**Finding the share of S replaced by Se that gives NaCu4S4 (P-3m1) a chosen density**

The aim is to find the share of S replaced by Se at which NaCu4S4 (P-3m1) has a density of 5.29 g/cm³, to within 0.06 g/cm³. Each trial setting is calculated with PBEsol using VASP. Runs are available at 0, 25, 50, 75 and 100 % and at no other settings.

A first calculation at 100 % returns 5.81 g/cm³.

With the first run at a limit of the range and its value too high, the remaining choices all lie on one side. The run at 50 % yields 5.25 g/cm³. The result is close enough to the target of 5.29 g/cm³, and no further runs are needed.